Here I look among 10 crystals of space group P2 that contain oxygen for one with a minimum direct gap of 5.4 eV within 0.1 eV, calculating each candidate in turn with HSE06@PBE in GPAW. Before these calculations, I relaxed the crystal structures with PBEsol.

I use the known mean atomic mass of the candidates, given in the following table.

\begin{tabular}{lr}
\hline
candidate & mean atomic mass (u) \\
\hline
GeCO4 & 24.8 \\
Na6BiSbO8 & 37.3 \\
AuSbTe2O8 & 58.5 \\
CaZnW2O8 & 50.1 \\
AuW2SbO8 & 67.9 \\
Li6SbAsO8 & 22.9 \\
SiGe3O8 & 31.2 \\
ZrSn3O8 & 47.9 \\
SiCO4 & 17.3 \\
Li6NbAsO8 & 21.1 \\
\hline
\end{tabular}

Among crystals of space group P2 that contain oxygen, a higher mean atomic mass has mostly gone with a smaller minimum direct gap in earlier results, and this guides my choice. I begin with Li6SbAsO8 and get a minimum direct gap of 5.1 eV. The result is below the target. Next I try Li6NbAsO8, whose mean atomic mass is lower (21.1 u), and obtain 5.4 eV. This crystal meets the requirement, and the search ends.